At which thickness of a film with (001) faces does the work function of Al (fcc) reach 4.290 eV, within 0.007 eV? We answer this with PBEsol calculations in GPAW. Runs can be performed at 6, 8, 10 and 12 Å, but not at any intermediate setting.

A first run at 10 Å gives 4.315 eV.
Too high so far. To see which way to move, we add a run at 12 Å, giving 4.286 eV.
This is within the tolerance, so the search ends here after two runs.